To identify which of 11 crystals of two elements reaches a maximum zone-centre phonon frequency without LO shift of 1106 cm⁻¹, within 30 cm⁻¹, the candidates are calculated in turn with PBEsol+D3(BJ) in Quantum ESPRESSO 7.5. For each candidate, the mean nearest-neighbour distance from earlier calculations is shown in the table.

```
candidate          mean nearest-neighbour distance (Å)
CuI (zinc blende)                                2.536
GaN (rock salt)                                  2.097
CdF2 (fluorite)                                  2.317
NaBr (rock salt)                                 2.906
AlN (wurtzite)                                   1.882
RbF (rock salt)                                  2.762
SiC (zinc blende)                                1.875
AlP (zinc blende)                                2.349
BP (zinc blende)                                 1.944
BN (wurtzite)                                    1.555
MgO (rock salt)                                  2.088
```

For crystals of two elements, a larger mean nearest-neighbour distance has mostly been found together with a lower maximum zone-centre phonon frequency without LO shift. The next candidate is chosen on this basis.

As the first candidate, CuI is calculated, and its maximum zone-centre phonon frequency without LO shift comes out as 162 cm⁻¹.

As the value is too low, BN is calculated next, its mean nearest-neighbour distance being smaller at 1.555 Å. The result is 1124 cm⁻¹.

The crystal sought is thus found after two runs.